### The thickness of a film with (010) faces at which CuF2 (P2_1/c) attains a prescribed mean nearest-neighbour distance

The question considered here is which thickness of a film with (010) faces brings the mean nearest-neighbour distance of CuF2 (P2_1/c) to 1.8597 Å, to within 0.0010 Å. It is answered by calculations in UPET with PET-MAD-S 1.6. Runs were possible at 4.6, 7, 9.3 and 11.6 Å only, and the discussion below is confined to these settings.

At 4.6 Å, the initial calculation yields a value of 1.8482 Å.

With the initial run placed at the end of the range and its result lying below the target, every remaining candidate setting lies on a single side. Of these, 7 Å is taken next, and it gives 1.8594 Å.

With this result, the target of 1.8597 Å is met within the tolerance, and the search concludes after two runs.